Calculations with rev-vdW-DF2 in Quantum ESPRESSO determine the pressure at which the band gap of Ge3SnSe3S (Pm) comes to 0.249 eV, within 0.020 eV. The available settings are limited to 0, 1, 2 and 4 GPa.

The first run, at 0 GPa, gives 0.675 eV. With the extreme setting, the first result was too high. The search therefore continued on the one remaining side with 2 GPa, which gave 0.453 eV. By a straight line through the two latest values, the target lies at about 3.8 GPa. At 4 GPa, the nearest setting, the result is 0.262 eV. The target of 0.249 eV is met within the tolerance, and the search is complete.